Determination of the share of Te replaced by S at which ZnCd2Te3 (C2) attains a specified volume per atom

The aim is a volume per atom of 23.464 Å³ (tolerance 0.500 Å³) for ZnCd2Te3 (C2), to be reached by adjusting the share of Te replaced by S. All runs are carried out with SIESTA 5.4.2 at the LDA level. The available settings are restricted to 0, 16.7, 50, 83.3 and 100 %.

The first run, at 0 %, gives 31.263 Å³. The first run was made at an extreme of the available settings, and the value obtained was too high. Only the settings on one side therefore remain, and 16.7 % is taken next. It gives 29.495 Å³.

A linear estimate from the last two results places the target near 74 %. The closest setting available is 83.3 %, which yields 23.593 Å³. The result agrees with the target, 23.464 Å³, to within the tolerance. The search is therefore stopped.